### Looking for the right band gap among crystals of space group Pa-3

Out of 8 crystals of space group Pa-3, which one comes to a band gap of 0.5 eV, within 0.1 eV? We check the candidates one after another with r2SCAN+rVV10 in the unnamed code.

From previous calculations, the candidates have these values of volume per atom:

```
candidate  volume per atom (Å³)
Te2C                       35.3
TaSe2                      21.3
CS2                        26.0
Se2C                       29.4
VTe2                       25.7
MoSe2                      20.6
ZrTe2                      30.2
NiSe2                      17.0
```

Among crystals of space group Pa-3, a larger volume per atom has mostly gone together with a larger band gap in earlier results. That helps decide which candidate to try.

The search begins with TaSe2, giving 0.0 eV.

That is too low, so the next pick has a larger volume per atom: VTe2, at 25.7 Å³. It gives 0.5 eV.

This crystal fits the target of 0.5 eV, and the search ends here.